The search covers 8 crystals of two elements, with the aim of finding a density of 4.35 g/cm³ (tolerance 0.20 g/cm³). Candidates were calculated one after another with PBE+D3(BJ) in the unnamed plane-wave code.

Each candidate is listed below with its mean atomic mass, which was available before the search.

```
candidate           mean atomic mass (u)
CS2 (P4/mmm)                       25.38
Hf2C (P4/nmm)                     123.00
GeS (GeS type)                     52.34
ScAl3 (Cu3Au type)                 31.48
SnTe (R3m)                        123.16
Al2O3 (P-6m2)                      20.39
WSe2 (P-6m2)                      113.93
TiAl3 (I4/mmm)                     32.20
```

Earlier results for crystals of two elements show that those with a higher mean atomic mass mostly have a higher density. This trend guided the choice of candidates. First, Al2O3 was calculated. The result is 3.26 g/cm³. The result is too low. The next candidate, TiAl3, has a higher mean atomic mass (32.20 u) and gives 3.50 g/cm³. The value lies below the target. GeS, whose mean atomic mass is higher at 52.34 u, was calculated next and gives 4.07 g/cm³. Since the value falls short of the target, WSe2 was taken next because of its higher mean atomic mass of 113.93 u. The result is 8.70 g/cm³. The search ended without a match. From the results obtained and the selection rule, the target crystal is expected to have a mean atomic mass between 52.34 u and 113.93 u, but none of the untried candidates falls in this interval. The closest value was obtained for GeS, at 4.07 g/cm³.